Selecting crystals of space group R-3 that contain oxygen by longitudinal speed of sound

The longitudinal speed of sound of 14 crystals of space group R-3 that contain oxygen is calculated one by one with CHGNet 0.3.0 in the chgnet package until one comes to 6.1 km/s within 0.1 km/s.

Earlier calculations provide the volume per atom for all candidates, as shown here.

| candidate | volume per atom (Å³) |
|---|---|
| Y2ZnNiO6 | 11.1 |
| NaSbO3 | 13.6 |
| Li2NbSbO6 | 11.0 |
| Mn3SeO6 | 11.8 |
| Na2VOsO6 | 11.0 |
| Al2O3 | 9.2 |
| Lu2O3 | 14.4 |
| TiNiO3 | 10.4 |
| Li2TaNbO6 | 11.1 |
| KSbO3 | 16.1 |
| Mn3SO6 | 11.0 |
| Sr3TeO6 | 15.5 |
| Li2NbVO6 | 10.4 |
| Na2TaOsO6 | 11.9 |

The candidates are crystals of space group R-3 that contain oxygen. Earlier results for crystals of space group R-3 that contain oxygen indicate that a larger volume per atom mostly comes with a lower longitudinal speed of sound, and this guides which candidate is tried.

The search begins with Lu2O3, whose longitudinal speed of sound comes out at 4.7 km/s. The result falls short of the target. Next is Na2TaOsO6, whose volume per atom is smaller at 11.9 Å³, and it gives 5.1 km/s. This is too low, so a crystal with a smaller volume per atom is next: TiNiO3, with 10.4 Å³. It gives 6.7 km/s. Too high: the search moves to a larger volume per atom, choosing Y2ZnNiO6 (11.1 Å³). The result is 6.1 km/s. The value lies within the tolerance, so this crystal is the answer to the search.